We have been determining, by calculation with PBE in CP2K 2026.2, which biaxial strain in the (0001) plane gives ReO3 (P6_322) a strain normal to the plane of 2.23 % to within 0.20 %. Our runs are restricted to -3, -1.5, +1.5 and +3 %, which means any answer must come from among these points.

Our starting point was +1.5 %, where the calculation gave −1.00 %. Since a crystal that is stretched in a plane usually gets thinner across it, and the value found so far was too low, the search shifted to −3 %, where the result was 2.11 %. This lies within the tolerance, so the search ended here after two runs.